The thickness of a film with (001) faces is adjusted until the work function of NbC (rock salt) lies within 0.01 eV of 3.56 eV. Each run uses PBE as implemented in VASP. The geometries used here come from an earlier relaxation with PBEsol. Runs could be carried out at 6.7, 8.9, 11.1 and 13.3 Å and at no other setting.

The first run, at 6.7 Å, gives 3.50 eV.

The first run was made at an extreme setting. Its result was too low. This left only the settings on one side as candidates. The next choice was 8.9 Å, which gave 3.56 eV. The result meets the target of 3.56 eV within the tolerance. No further run is needed, and the search ends after two runs.